For Ta3NbO10 (Amm2), we seek the pressure that yields a mean nearest-neighbour distance of 1.870 Å to within 0.001 Å, by means of PBEsol calculations in VASP. No settings other than 0, 1.5, 3 and 4.5 GPa were included in the calculations.

The first calculation, at 4.5 GPa, gives 1.857 Å. The present value is too low. Because pressure usually brings the atoms closer together, the appropriate next setting is 1.5 GPa, and this yields 1.865 Å. The last two runs, joined by a straight line, indicate a setting of about -0.4 GPa. The nearest available choice is 0 GPa, returning 1.870 Å. Agreement with 1.870 Å is thus achieved within the tolerance, concluding the search after three runs.